I want to find, among 10 crystals that contain cadmium, one with a minimum direct gap of 0.98 eV, within 0.05 eV. I compute the candidates one after another with LDA in VASP 6.6.1. The crystal structures were relaxed beforehand with PBEsol. The candidates and their known mean atomic masses:

```
candidate    structure  mean atomic mass (u)
CdPb3Te2Se2        R3m                143.39
Ta2CdO6       P4_2/mnm                 63.37
Cd4HgTe5           I-4                128.82
Cd4SnS6             Cc                 69.16
Cd4SiS6             Cc                 60.92
Cd4GeS6             Cc                 64.97
Zn3CdHgSe5        Imm2                 90.40
ZnCdTe2            R3m                108.25
MgCdGeSnO6          R3                 42.40
LiCd5O3F5          R3m                 50.86
```

I guide the choice by a trend seen in earlier results for crystals that contain cadmium: those with a higher mean atomic mass mostly have a smaller minimum direct gap.

1. I begin with CdPb3Te2Se2 and obtain a minimum direct gap of 0.51 eV.
2. With the result below the target, I go to a lower mean atomic mass and calculate Cd4HgTe5 (128.82 u). It gives 0.25 eV.
3. The result for Cd4HgTe5 went against the expected direction, so the mean atomic mass is not all that matters. I carry on with the search. With the result below the target, I go to a lower mean atomic mass and calculate Zn3CdHgSe5 (90.40 u). It gives 0.32 eV.
4. The value is below the target. I move to Ta2CdO6, whose mean atomic mass is lower (63.37 u), and obtain 2.68 eV.
5. The value is above the target. I move to Cd4SnS6, whose mean atomic mass is higher (69.16 u), and obtain 0.95 eV.

With this crystal the target is met, and I end the search after five runs.